Using Quantum ESPRESSO with PBEsol, we search for the biaxial strain in the (0001) plane at which ZnO (wurtzite) has a strain normal to the plane of -1.587 %, to within 0.300 %. Runs can be done at -3, -1.5, +1.5 and +3 %, but not at any setting in between or beyond.

At +3 %, the first result is -3.310 %.

The current result is too low. Given that a crystal that is stretched in a plane usually gets thinner across it, the setting +1.5 % is the sensible next step, and it yields -1.590 %. That is close enough to the target of -1.587 %, so the search ends after two runs.